**Searching crystals that contain strontium for a chosen volume per atom**

The goal is a crystal with a volume per atom of 10.0 Å³, within 2.0 Å³, from a pool of 11 crystals that contain strontium. Calculations with LDA, run in VASP, check the candidates one by one. We already have the mean atomic mass of each crystal, as listed here.

| candidate | structure | mean atomic mass (u) |
|---|---|---|
| RbSr3 | Fm-3m | 87.1 |
| SrNbO3 | cubic perovskite | 45.7 |
| Sr2ZnHO6 | Fm-3m | 33.8 |
| SrCa | WC type | 63.8 |
| SrIrO3 | cubic perovskite | 65.6 |
| Ba3Sr | Fm-3m | 124.9 |
| SrAg5 | P6/mmm | 104.5 |
| SrMg3 | Cu3Au type | 40.1 |
| SrCa3 | Fm-3m | 52.0 |
| SrMg | rock salt | 56.0 |
| SrHfO3 | Pnma | 62.8 |

Within crystals that contain strontium, earlier results link a higher mean atomic mass to a larger volume per atom in most cases. That link steers the choice.

We begin with RbSr3. Its volume per atom comes out as 51.8 Å³. That is too high, so the next candidate should have a lower mean atomic mass: Sr2ZnHO6, at 33.8 u. It gives 10.2 Å³. This crystal meets the target, and the search stops here.